Using GPAW 26.7.0 with PBEsol, we search for the biaxial strain in the (0001) plane that brings the volume per atom of NaRhO2 (R-3m) to 11.185 Å³ within 0.030 Å³. The accessible settings are restricted to -3, -1.5, 0, +1.5 and +3 %.

At 0 %, the result is 10.831 Å³.

Because stretching a crystal usually gives it more volume, a value that is too low points to +3 %. It gives 11.190 Å³.

This is within tolerance, and the search ends.

Interpolated, the setting for exactly 11.185 Å³ is about +2.96 %.